Calculations with HSEsol in VASP are used to find which of 10 crystals that contain magnesium reaches a minimum direct gap of 4.51 eV, within 0.10 eV. We go through the candidates one by one. A different method, PBEsol, was used to relax the structures first. The mean atomic mass of every candidate is known beforehand and is shown below.

| candidate | mean atomic mass (u) |
|---|---|
| Mg3ZnO4 (C2/m) | 25.29 |
| MgZnO2 (R-3m) | 30.42 |
| MgP2O6 (P4_2/mnm) | 20.25 |
| MgHfTiO5 (C2/m) | 41.33 |
| SrMgHfTiO6 (F-43m) | 43.43 |
| Mg3P2 (P-3m1) | 26.97 |
| BaMgGe (half-Heusler) | 78.09 |
| MgCd5Se3S3 (Pm) | 76.62 |
| La2MgTiO6 (R-3) | 44.60 |
| MgTiAl2O6 (R-3) | 22.21 |

We can make use of earlier results for crystals that contain magnesium. In those, the mean atomic mass and the minimum direct gap mostly move in opposite directions, so a higher mean atomic mass points to a smaller minimum direct gap.

We start the search with MgCd5Se3S3 and obtain 1.93 eV.

That is too low, so next we pick a crystal with a lower mean atomic mass: MgHfTiO5, at 41.33 u. It gives 4.51 eV.

That value is near enough to the target, and we stop here with this crystal.